Which of the crystals of three elements has the wanted minimum direct gap

The search covers 12 crystals of three elements. Goal: a minimum direct gap of 0.67 eV, within 0.08 eV. Each candidate is run separately with r2SCANh in VASP. Structures come from an earlier relaxation with r2SCAN.

For all candidates, the mean atomic mass is available beforehand:

<table>
<tr><th>candidate</th><th>mean atomic mass (u)</th></tr>
<tr><td>In3AsP2 (I-4m2)</td><td>80.2</td></tr>
<tr><td>TiRuO3 (R-3)</td><td>39.4</td></tr>
<tr><td>NaSrSb (half-Heusler)</td><td>77.5</td></tr>
<tr><td>Pb2SeS (R-3m)</td><td>131.4</td></tr>
<tr><td>AlCuS2 (P6_3/mmc)</td><td>38.7</td></tr>
<tr><td>In4BiP3 (P-43m)</td><td>95.1</td></tr>
<tr><td>YNiSb (half-Heusler)</td><td>89.8</td></tr>
<tr><td>SrCa2As2 (P-3m1)</td><td>63.5</td></tr>
<tr><td>Mg4ZnO5 (I4/mmm)</td><td>24.3</td></tr>
<tr><td>TlSbS2 (R-3m)</td><td>97.6</td></tr>
<tr><td>MgHg3Se4 (Pm)</td><td>117.7</td></tr>
<tr><td>TlBiSe2 (I4/mcm)</td><td>142.8</td></tr>
</table>

The choice rests on earlier results for crystals of three elements. There, the minimum direct gap is mostly smaller where the mean atomic mass is higher.

A first run on YNiSb returns a minimum direct gap of 1.64 eV. The last result is above the target, so the search moves to a higher mean atomic mass. MgHg3Se4, with 117.7 u, gives 0.65 eV. This is the crystal that was looked for.